Target: a minimum direct gap of 0.311 eV for GaAs (zinc blende), within 0.020 eV. Setting to vary: shear strain between [001] and [110]. Each value is calculated with AM05 in SIESTA 5.4.2. Only 0, +2.25, +4.5 and +6.75 % can be used as settings.

First run: +4.5 %. Result: 0.213 eV. That is below the target. A single run cannot tell the direction, so we also try +2.25 %. It gives 0.281 eV. That moved toward the target but did not reach it. We continue to 0 %, which gives 0.365 eV. The neighbours 0 % and +2.25 % enclose the target of 0.311 eV. Still, neither result is within the tolerance. The best available setting is +2.25 %, with 0.281 eV. A linear estimate places the target at roughly +1.4 %.